Candidates among crystals that contain oxygen for a set density

PBEsol calculations in GPAW are run on 11 crystals that contain oxygen, one at a time, until one shows a density of 7.095 g/cm³ within 0.200 g/cm³.

The candidates and their known mean atomic masses:

```
candidate,mean atomic mass (u)
TiWO4 (I-4m2),49
PbTiO3 (P4mm),61
ZrHfTi6O16 (Pmmm),34
AlBiO4 (P3_221),50
VAlSe2O2 (Cmmm),45
GeSiO3 (cubic perovskite),30
BiVO4 (P2/m),54
Ba3WO6 (Fm-3m),69
CaTi2SnO6 (Fm-3m),35
KAsCO (R3m),36
MgV2O6 (C2/m),25
```

Earlier results for crystals that contain oxygen show that those with a higher mean atomic mass mostly have a higher density. This guides the choice. The first calculation, for CaTi2SnO6, gives a density of 4.991 g/cm³. The value is too low. Moving to a higher mean atomic mass, we take AlBiO4, whose mean atomic mass is 50 u, and obtain 5.377 g/cm³. This is too low, so the next candidate has a higher mean atomic mass: PbTiO3, at 61 u. It gives 7.968 g/cm³. By a linear estimate, the target corresponds to a mean atomic mass of about 57 u. The next candidate is BiVO4, nearest at 54 u, which gives 7.064 g/cm³. This crystal is the match, and the search concludes.